# Which of the crystals that contain indium has the wanted minimum direct gap

The target is a minimum direct gap of 0.55 eV, with a tolerance of 0.10 eV, among 15 crystals that contain indium. Each candidate is calculated separately with r2SCAN in VASP.

Earlier calculations give the mean nearest-neighbour distance for every candidate, listed below.

\begin{tabular}{lrr}
\hline
candidate & structure & mean nearest-neighbour distance (Å) \\
\hline
ZnIn4As4S & R3m & 2.55 \\
InCuGeSe4 & I-4 & 2.42 \\
Al2InAsP2 & P3m1 & 2.42 \\
Al5InAs5P & Cm & 2.45 \\
YAl2InN4 & C2/m & 2.12 \\
AlGa2InAs4 & Pm & 2.48 \\
Ga3In3As5P & Pmm2 & 2.49 \\
AlIn7As8 & Pmm2 & 2.59 \\
Lu2ScInN4 & I-4m2 & 2.30 \\
NaInO2 & I-42d & 2.13 \\
In3Fe & P4\_2/mnm & 2.61 \\
Sc2Al2InN5 & R-3m & 2.16 \\
In2Pb2O5 & Ima2 & 2.17 \\
InPO4 & Pnma & 1.62 \\
AlIn3N4 & Pm-3m & 2.27 \\
\hline
\end{tabular}

In earlier results for crystals that contain indium, the mean nearest-neighbour distance and the minimum direct gap mostly move in opposite directions. A larger mean nearest-neighbour distance therefore points to a smaller minimum direct gap, and that guides the choice.

First up is Ga3In3As5P. Its minimum direct gap comes out at 0.44 eV.

The result is below the target, so I moved to a crystal with a smaller mean nearest-neighbour distance, namely Al5InAs5P at 2.45 Å. It gives 1.87 eV.

Too high. The next candidate is AlGa2InAs4, whose mean nearest-neighbour distance is larger at 2.48 Å, and it gives 0.65 eV.

With this result inside the tolerance, the search is complete after three runs.